Here's a search through 14 crystals of four elements for an effective hole mass of 2.0 mₑ (tolerance 0.1 mₑ). Each effective hole mass is an r2SCAN calculation in VASP, done one candidate at a time.

These are the minimum direct gap values from earlier calculations, one per candidate:

```
candidate     structure  minimum direct gap (eV)
BaCaTi2O6          Amm2                     2.79
Li2MoGeO6           R-3                     2.87
BaHfAl2O6           R32                     3.80
YSc2BN4            Pmmm                     0.66
Mg5HgTe3S3         P3m1                     0.73
Y3Al2BN6           P3m1                     2.28
Na2Mg2SbP          P4mm                     1.35
Ba2SrTeO6           R-3                     4.38
SrGeH2O4          I-42d                     4.99
Cs2LiSbI6         Fm-3m                     2.43
ZrHf2Ge2O10         R3m                     2.51
Ga2CuAuS4           I-4                     0.81
Cs4SnPb3Br12      Im-3m                     1.61
La2LuAl3O9        P-3m1                     4.14
```

Earlier results for crystals of four elements show that a larger minimum direct gap mostly goes with a larger effective hole mass, so that's a useful guide for picking the next candidate.

Ba2SrTeO6 comes first, at 3.7 mₑ. Since the result is above the target, I picked a crystal with a smaller minimum direct gap, Y3Al2BN6 with 2.28 eV, and got 2.1 mₑ. It's within the tolerance, so this is the one. Total: two runs.